Search over pressure for the target volume per atom of CdS (zinc blende)

This search looks for the pressure at which the volume per atom of CdS (zinc blende) comes to 18.68 Å³, within 0.30 Å³, using LDA in the unnamed plane-wave code. The search is limited to the settings -2, -1, 0, 0.9, 2.1, 4.5, 9, 15, 22.5 and 30 GPa.

Starting at 0 GPa, the calculation gives 23.85 Å³. The value so far is too high. Since pressure lowers the volume per atom, the search moves to 4.5 GPa, which gives 22.51 Å³. The last two runs, joined by a straight line, point to roughly 17.36 GPa. At 15 GPa, the nearest available setting, the result is 20.43 Å³. A linear estimate from the last two runs puts the target near 23.83 GPa. We run at 22.5 GPa, the closest available setting, and obtain 19.40 Å³. A straight line through the last two runs reaches the target at about 27.74 GPa. The nearest available setting is 30 GPa, which gives 18.59 Å³. This value falls within the tolerance, and the search concludes.